The volume per atom of La2TeO2 (I4/mmm) depends on the biaxial strain in the (001) plane. We look for the setting that gives 23.0 Å³, within 0.1 Å³. Each run uses PET-OMat-S in UPET. We restrict the search to the settings we can compute, which are -2, -1, 0, +1 and +2 %.

We begin with 0 %. This gives 22.6 Å³. Here stretching a crystal usually gives it more volume. Our result is too low, so +2 % is the sensible next step. It yields 23.3 Å³. The linear estimate from the last two runs is about +1.1 %. The nearest setting we can use is +1 %. The result is 23.0 Å³. That is close enough to 23.0 Å³, and we stop here after three runs.